Adjusting the pressure to reach a target volume per atom in H3C4S2NO (P-1)

We look for the pressure at which H3C4S2NO (P-1) has a volume per atom of 9.87 Å³. A result within 0.10 Å³ of this counts as a match. All runs use HSE06+D3 in VASP. The settings available to us are limited to 0, 1.5, 3 and 6 GPa, so the search has to stay within these values.

As a starting point we choose 0 GPa, and the calculation gives 12.75 Å³. Let us use what we know from physics. The current value is too high, and pressure lowers the volume per atom. That points us toward 3 GPa, and the calculation gives 10.81 Å³. We are closer now, though not yet there. Continuing the same way to 6 GPa gives 9.92 Å³. This is within the tolerance, so we stop. In total the search needed three runs.